**Setting the biaxial strain in the (001) plane to hit a target density for BAsO4 (I-4)**

The question was which biaxial strain in the (001) plane brings the density of BAsO4 (I-4) to 3.626 g/cm³, give or take 0.010 g/cm³. I answered it with optB86b-vdW runs in VASP 6.6.1. The calculations can only be done at -3, -1.5, 0, +1.5 and +3 %, so those are the values to pick from.

First I tried +1.5 %. The result was 3.562 g/cm³.

So far the value is too low. Since stretching a crystal usually lowers its density, the next setting should be 0 %. It gives 3.620 g/cm³. This lies within the tolerance of the target. The search took two runs.